### Screening films with (0001) faces for a wanted surface energy

The question is which of 12 films with (0001) faces has a surface energy of 3.18 J/m², within 0.09 J/m². The surface energy is calculated for one candidate at a time with PET-MAD-S 1.6+D3(BJ) in UPET. Earlier calculations give the mean nearest-neighbour distance for every candidate, listed below.

```
candidate     crystal structure    film  mean nearest-neighbour distance (Å)
Si3N4(0001)              P6_3/m   5.9 Å                               1.6531
Sc2O3(0001)               P-3m1  11.1 Å                               2.1028
Al2O3(0001)                R-3c  17.5 Å                               1.8191
Rh2O3(0001)                R-3c   6.9 Å                               1.9597
B6P(0001)                  R-3m   7.9 Å                               1.7222
AlGaO3(0001)                R-3  13.3 Å                               1.8540
WSi2(0001)               P6_222   6.6 Å                               2.5469
Ge3N4(0001)              P6_3/m   7.8 Å                               1.7870
MoSn2(0001)              P6_222   4.9 Å                               2.7979
In2S3(0001)                R-3c  11.6 Å                               2.5529
Ga2O3(0001)                R-3c  13.5 Å                               1.8852
LuF3(0001)                P-3c1   6.8 Å                               2.2338
```

To choose the next candidate, it helps that for films with (0001) faces a larger mean nearest-neighbour distance has mostly gone with a lower surface energy in earlier results.

For the first calculation I took Ge3N4(0001). The result is 2.46 J/m². The value is below the target. A crystal with a smaller mean nearest-neighbour distance is needed, so I took Si3N4(0001) (mean nearest-neighbour distance of 1.6531 Å), and it gives 3.12 J/m². That is within tolerance, so this crystal is the answer to the search.